Determination of the share of Si replaced by Ge at which Pt2Si (I4/mmm) attains a prescribed mean nearest-neighbour distance

This problem asks for the share of Si replaced by Ge that brings the mean nearest-neighbour distance of Pt2Si (I4/mmm) to 2.564 Å, within 0.004 Å. Each run is a PET-OMat-S calculation in UPET. Calculations can be carried out only at the following settings: 0, 25, 50, 75 and 100 %.

Starting at 0 %, the calculation gives 2.487 Å. The first run, at the extreme setting, gave a value that was too low, which leaves only one direction open. The run at 50 % comes next and yields 2.510 Å. The last step went in the right direction but not far enough, so the next run is made further on, at 75 %. It gives 2.511 Å. Since the last step went the right way but fell short, the next run is at 100 %. It yields 2.562 Å. This result is acceptable within the tolerance, which ends the search.